The question is which pressure gives TaRu2W (Pmmm) a lattice parameter b of 3.615 Å, within 0.001 Å. It is answered by calculations with LDA, carried out in SIESTA. Calculations are available only at the following settings: 0, 5, 10, 15 and 20 GPa.

The search begins at 0 GPa, which gives 3.631 Å. It is known that pressure usually shortens the lattice parameters. With the current value too high, the next run therefore uses 5 GPa and returns 3.624 Å. A linear estimate from the last two runs puts the target at about 11.4 GPa. The closest setting available is 10 GPa, and it gives 3.615 Å. This value is acceptable, being within the tolerance, and the search concludes with three runs in all.